At which pressure does the basal-plane Drude plasma energy of MoP (WC type) come to 5.355 eV, within 0.005 eV? Calculations with PBEsol, run in VASP, are used to answer this. No settings other than 0, 1.5, 3 and 4.5 GPa are available for runs.

First, 0 GPa is tried, giving 5.259 eV.

An extreme setting was used first and produced a result below the target. Only one side of the range is left to search. 3 GPa gave 5.325 eV.

A linear estimate from the last two runs puts the target near 4.4 GPa. The closest setting available is 4.5 GPa, which gives 5.356 eV.

The target of 5.355 eV is met within the tolerance. The search is complete after three runs.

A summary of every run is given below, in the order of execution.

```
pressure (GPa)  basal-plane Drude plasma energy (eV)
0                                              5.259
3                                              5.325
4.5                                            5.356
```